To find a density of 11.254 g/cm³ within 0.300 g/cm³ among 10 crystals of space group C2/m, candidates are calculated one at a time with SevenNet-l3i5 in SevenNet 0.13.0. Each candidate's mean atomic mass, already known, is listed in the table.

```
candidate,mean atomic mass (u)
Cr3Mo4N7,45.6
Co2Rh3Ru,87.9
Al3WMo2O12,36.0
Li7InO4,18.9
Sr2RuBiO6,58.1
Ni3Bi4,144.6
BaMoP2O8,35.3
NbW3Si6Ge2,79.8
CoPd2Rh,93.7
TaSbO5,54.7
```

Since earlier results for crystals of space group C2/m show that a higher mean atomic mass mostly goes with a higher density, the choice follows this trend. The search begins with NbW3Si6Ge2, with a density of 9.188 g/cm³. The value falls short of the target, so CoPd2Rh, with a higher mean atomic mass of 93.7 u, comes next and gives 10.874 g/cm³. A higher mean atomic mass should raise the result, so Ni3Bi4 (144.6 u) is calculated next, giving 11.347 g/cm³. This result is within tolerance of the target, so this is the crystal sought.